For MgZn2SnO4 (P-42m), the pressure required for a density of 5.108 g/cm³ within 0.020 g/cm³ is located by successive PBE runs in SIESTA. Calculations are available only at the following settings: 0, 4, 8 and 12 GPa.

The first run, at 8 GPa, gives 5.282 g/cm³. The current value is too high. Since pressure raises the density, the next run uses 0 GPa and gives 4.946 g/cm³.

From a straight line through the last two runs, the target lies at about 3.9 GPa. The run at 4 GPa, the closest available setting, gives 5.112 g/cm³. This agrees with the target within the tolerance. The search ends after three runs.